Here 14 crystals that contain aluminium are searched for a minimum optical phonon frequency of 38.78 cm⁻¹, within 7.00 cm⁻¹, with one candidate at a time calculated by PBE in GPAW 26.7.0.

For each candidate, earlier calculations give the bulk modulus shown in the table.

| candidate | structure | bulk modulus (GPa) |
|---|---|---|
| Al3As2P | P3m1 | 72.8 |
| GaAlSb2 | P-4m2 | 48.1 |
| Al2Pd | antifluorite | 109.9 |
| Al5AsP4 | I-4 | 79.5 |
| Al2SbAs | R3m | 56.5 |
| Al2InSbAs2 | I-4m2 | 54.5 |
| Al2AsP | P-4m2 | 74.8 |
| Al3SbAs2 | P3m1 | 59.8 |
| InAlSb2 | R3m | 43.4 |
| AlInBiP | Pmm2 | 48.5 |
| AlIn2As3 | I-4m2 | 54.8 |
| NbMnAlCo | F-43m | 203.6 |
| AlCuNCl | P3m1 | 111.4 |
| Al3AsP2 | Imm2 | 77.4 |

Since earlier results for crystals that contain aluminium show a higher bulk modulus mostly going with a higher minimum optical phonon frequency, the candidates are chosen accordingly.

For Al3As2P, the first candidate, the result is 68.05 cm⁻¹. Since the result is too high, the next candidate has a lower bulk modulus. This is AlIn2As3, at 54.8 GPa, and it gives 50.64 cm⁻¹. Next, because the value is too high, comes GaAlSb2, whose bulk modulus of 48.1 GPa is lower. Its result is 59.19 cm⁻¹. Against expectation, GaAlSb2 led away from the target, so factors besides the bulk modulus matter. The search continues nonetheless. Since the result is too high, the next candidate has a lower bulk modulus. This is InAlSb2, at 43.4 GPa, and it gives 39.99 cm⁻¹. The crystal thus meets the target within the tolerance, and the search ended.